# Finding the share of Rb replaced by Cs that gives Rb3BrO (Pm-3m) the wanted volume per atom

Goal: find the share of Rb replaced by Cs at which Rb3BrO (Pm-3m) has a volume per atom of 35.3 Å³, give or take 0.3 Å³. Method: MACE-MPA-0 in MACE. The runs are limited to the following settings: 0, 16.7, 50, 83.3 and 100 %.

The first calculation, at 100 %, gives 40.1 Å³. First run: an extreme setting, and the value is too high. There is nothing further out in that direction, so the search moves the other way. 83.3 % gives 39.0 Å³. A linear estimate gives about 27 %. The closest available setting is 16.7 %, with 35.2 Å³. Good enough. The search ends here, after three runs in total.